## Finding the pressure for a set lattice parameter a in ZnPtO3 (Cmcm)

Runs with r2SCAN in VASP determine the pressure at which ZnPtO3 (Cmcm) has a lattice parameter a of 3.056 Å, within 0.002 Å. Runs are possible at 0, 2, 4 and 6 GPa only.

At 2 GPa, the first calculation gives 3.043 Å.

The value so far is too low. Since pressure usually shortens the lattice parameters, the search moves to 0 GPa, which gives 3.055 Å.

With this result inside the tolerance, the search concludes after two runs.